Search over biaxial strain in the (0001) plane for a given strain normal to the plane of AlInS3 (R3c)

The aim of this series of runs is to find the biaxial strain in the (0001) plane at which the strain normal to the plane of AlInS3 (R3c) reaches −0.7 %, within 0.2 %. Each run is a PBEsol calculation in GPAW. The settings available for runs are -2, -1, +1 and +2 %, and each run uses exactly one of them.

The search begins at −2 %, where the result is 1.5 %. The result up to here was too high. Given that a crystal that is stretched in a plane usually gets thinner across it, the appropriate next setting was +1 %, and it gave −0.8 %. With this the search was complete, since the result is within the tolerance. If the runs are interpolated, exactly −0.7 % is expected at about +0.87 %.